## A search among films with (0001) faces for a given band gap

Calculations with LDA in VASP 6.6.1, one candidate at a time, are to find which of 10 films with (0001) faces has a band gap of 2.872 eV within 0.200 eV. For each candidate the mean nearest-neighbour distance is known from earlier calculations and appears in the following table.

```
candidate,crystal structure,film,mean nearest-neighbour distance (Å)
GaP(0001),R-3m,6.3 Å,2.23
Hf(0001),P6/mmm,16.2 Å,2.84
Al3Ni2(0001),P-3m1,19.7 Å,2.39
GeO2(0001),P3_221,11.3 Å,1.74
LiNbO3(0001),R-3,13.9 Å,1.91
Si3F(0001),–,"10 Å, H-capped, F at the surface",1.97
Ti3AgS3(0001),P6_3/mmc,4.5 Å,2.37
LiHg3(0001),P6_3/mmc,7.1 Å,3.01
La2O3(0001),P-3m1,5.9 Å,2.39
Al3InO6(0001),–,"9 Å, In at the surface",1.82
```

Since earlier results for films with (0001) faces mostly pair a larger mean nearest-neighbour distance with a smaller band gap, the search is steered accordingly.

Starting with Ti3AgS3(0001), the result is 0.000 eV.

The result is too low, which points to a smaller mean nearest-neighbour distance. The next candidate is therefore GeO2(0001), with a mean nearest-neighbour distance of 1.74 Å, and it gives 2.989 eV.

The crystal sought is thus found, its value meeting the target of 2.872 eV within the tolerance.